### Screening of crystals of two elements for a target minimum direct gap

The search covers 12 crystals of two elements, with the aim of finding a minimum direct gap of 1.04 eV (tolerance 0.20 eV). Candidates were calculated one after another with LDA in GPAW 26.7.0. Prior to these calculations, the crystal structures were relaxed with PBEsol. For all candidates, the mean atomic mass is already known and is given in the following table.

\begin{tabular}{lr}
\hline
candidate & mean atomic mass (u) \\
\hline
IrP2 (P2\_1/c) & 84.7 \\
Si2Sn (I-4m2) & 58.3 \\
ZnS (wurtzite) & 48.7 \\
ZrS2 (P4\_2/nmc) & 51.8 \\
MgF2 (rutile) & 20.8 \\
NaC (I4\_1/acd) & 17.5 \\
IrAs2 (P2\_1/c) & 114.0 \\
SiO2 (P1) & 20.0 \\
NaS (P6\_3/mmc) & 27.5 \\
SiC3 (P3m1) & 16.0 \\
HfO2 (Pbca) & 70.2 \\
Si3Sn (P-4m2) & 50.7 \\
\hline
\end{tabular}

For crystals of two elements, earlier results indicate that the minimum direct gap tends to be smaller when the mean atomic mass is higher. This was used to select the next candidate.

The search starts with IrP2, which gives 1.54 eV. This is above the target, so a crystal with a higher mean atomic mass was chosen next: IrAs2, whose mean atomic mass is 114.0 u. It gives 0.99 eV. The result matches the target of 1.04 eV within the tolerance, so this is the crystal sought.